At which strain along [0001] under uniaxial stress does the mean nearest-neighbour distance of Si4Ge5Sn (R3m) come to 2.433 Å, within 0.002 Å? Calculations with PBEsol, run in VASP 6.6.1, are used to settle this. No runs can be made between the listed settings, which are -1.6, -0.8, 0, +0.8 and +1.6 %.

The initial run is made at −0.8 % and returns 2.406 Å. The value obtained so far is too low. Because stretching a crystal usually moves its atoms apart, the search moves to 0 %, which gives 2.414 Å. A straight line through the last two runs reaches the target at about +1.90 %. The nearest available setting is +1.6 %, which gives 2.432 Å. The value is close enough to the target, and the workflow ends the search at this point.

The following table gathers the runs from the preceding steps, kept in the order in which they were made.

| strain (%) | mean nearest-neighbour distance (Å) |
|---|---|
| −0.8 | 2.406 |
| 0 | 2.414 |
| 1.6 | 2.432 |